**Finding the biaxial strain in the (110) plane that gives TlPd3 (I4/mmm) a wanted density**

Question: at what biaxial strain in the (110) plane is the density of TlPd3 (I4/mmm) equal to 13.49 g/cm³, within 0.01 g/cm³? Method: PBEsol calculations with VASP. The choice is limited to 0, +0.5, +1 and +1.5 %, the only settings at which runs can be made.

At +0.5 %, the first result is 13.43 g/cm³. The value is too low. Since stretching a crystal usually lowers its density, the next setting to try is 0 %, which gives 13.49 g/cm³. That is close enough to the target of 13.49 g/cm³, and we are done after two runs.